Sought: the biaxial strain in the (110) plane that brings the density of Si3N4 (I-43d) to 3.54 g/cm³, within 0.01 g/cm³. Each run uses PBEsol in VASP 6.6.1. The available settings are -4.5, -3, -1.5 and 0 %. No other setting can be run.

Starting at 0 %, the result is 3.46 g/cm³. It is known that stretching a crystal usually lowers its density. Because the current value is too low, the next run used −1.5 % and obtained 3.54 g/cm³. Since the result is within the tolerance, the search ends.